This search looked for the biaxial strain in the (0001) plane that brought the volume per atom of Sc3GaO6 (R3) to 11.24 Å³, within 0.01 Å³, using r2SCAN calculations in VASP. The calculations could be set up only at the following settings: -0.5, 0, +0.5 and +1 %.

The first calculation was done at +1 % and gave 11.37 Å³.

At this point the result was too high. It is known that stretching a crystal usually gives it more volume, so the search moved to +0.5 %. This gave 11.31 Å³.

The straight line through the two latest points met the target at about −0.08 %. At 0 %, the nearest available setting, the result was 11.24 Å³.

This met the target within the tolerance. In all, three runs were made.